Memo: share of Cl replaced by Br needed to reach a target density for NaCl (rock salt)

This memo reports a search for the share of Cl replaced by Br at which NaCl (rock salt) has a density of 3.0 g/cm³, to within 0.1 g/cm³. All runs use PET-OMAD-S in UPET. Runs are available only at 0, 25, 50, 75 and 100 %.

At 25 %, the starting point, the result is 2.5 g/cm³.

The result falls short of the target, and a single run cannot tell which way to move. At 75 %, the second run gives 3.0 g/cm³. This lies within tolerance of the target of 3.0 g/cm³, and the search ends after two runs.